### The pressure at which Mo3Ge (Pm-3n) reaches the wanted mean nearest-neighbour distance

To find the pressure at which Mo3Ge (Pm-3n) has a mean nearest-neighbour distance of 2.5382 Å (within 0.0010 Å), I did a series of r2SCAN runs with VASP 6.6.1. The set-up only allows runs at 0, 1.5, 3, 4.5 and 6 GPa, so I can't check any intermediate values.

At 0 GPa, the starting point, the result was 2.5431 Å. Because pressure usually brings the atoms closer together, a value that is too high tells you which side of the range to search. I therefore went to 3 GPa and got 2.5334 Å. Going by a straight line through the two most recent runs, the target should lie near 1.5 GPa. I used the nearest available setting, 1.5 GPa, which gave 2.5382 Å. That falls within the tolerance, so no further runs were needed.